## Setting biaxial strain in the (0001) plane so that ScInO3 (R-3) has the wanted minimum direct gap

We look for the biaxial strain in the (0001) plane that brings the minimum direct gap of ScInO3 (R-3) to 3.62 eV, within 0.01 eV, calculating each setting with r2SCAN in VASP. The crystal structures had been relaxed with PBEsol before these calculations. We can only run the calculations at -1, -0.5, 0, +0.5 and +1 %.

First setting: -1 %. Result: 3.81 eV. The value from the first run, made at the extreme setting, is too high. With only one direction left, we take -0.5 % next. The result is 3.77 eV.

Following a straight line through the two latest results, the target should lie near +1.37 %. The run at +1 %, the nearest setting, gives 3.62 eV. This meets the target of 3.62 eV within the tolerance. The search is complete.